We want to find the biaxial strain in its plane that brings the electron affinity of TiSn2S6 (single layer) to 5.88 eV, with a tolerance of 0.01 eV, using TPSS calculations in VASP. The calculations were done on structures relaxed beforehand with a separate method, PBE. In this exercise the calculations can be carried out only at the settings 0, +0.75, +1.5 and +2.25 %, so the answer must be chosen from among these values.

The first run, at 0 %, gives 5.85 eV. With the first setting taken from one end of the range, the value it gives is too low, and so the search can only continue in one direction. Moving on to +1.5 %, we obtain 5.90 eV. A linear estimate from the last two points puts the target at roughly +0.90 %, so the next run is at +0.75 %, the nearest setting we can use. It yields 5.88 eV. This falls within the tolerance, and with it the search ends after three runs in all.